Which of 8 crystals of three elements has a density of 4.248 g/cm³, within 0.200 g/cm³? We answer this by calculating candidates one by one with PET-OMat-S in UPET.

Below we list the mean atomic mass of all candidates, which is already known.

<table>
<tr><th>candidate</th><th>mean atomic mass (u)</th></tr>
<tr><td>Zr2SiPb (Pmn2_1)</td><td>104.4</td></tr>
<tr><td>CdCo3O4 (P3m1)</td><td>44.2</td></tr>
<tr><td>TiAl2Pt3 (P-3m1)</td><td>114.5</td></tr>
<tr><td>ScPdSb (half-Heusler)</td><td>91.0</td></tr>
<tr><td>ScNbO4 (P-4m2)</td><td>33.6</td></tr>
<tr><td>Ga4As3N (P3m1)</td><td>64.7</td></tr>
<tr><td>TaMoB4 (P-6m2)</td><td>53.4</td></tr>
<tr><td>CaNi4O8 (R-3m)</td><td>31.0</td></tr>
</table>

Earlier results help here. Among crystals of three elements, those whose mean atomic mass is higher mostly have a density that is higher, and this guides the choice.

We begin with CdCo3O4, which gives 5.462 g/cm³.

Being above the target, this points to a lower mean atomic mass, so we try CaNi4O8 at 31.0 u. It yields 4.243 g/cm³.

It matches the target of 4.248 g/cm³, and the search stops with this crystal.